# Finding the biaxial strain in the (0001) plane at which InP (wurtzite) has a given density

The task is to find the biaxial strain in the (0001) plane at which InP (wurtzite) has a density of 4.67 g/cm³. A deviation of 0.01 g/cm³ is allowed. Each run is a calculation with WC, done in Quantum ESPRESSO 7.5. The runs can be done at -2, -1, 0, +1 and +2 %. No other settings are possible.

We start at 0 %. The result is 4.74 g/cm³.

The value so far is too high. We know that stretching a crystal usually lowers its density. So the next setting is +1 %, on the side this points to. It gives 4.67 g/cm³. This meets the target of 4.67 g/cm³ within the tolerance. The search took two runs.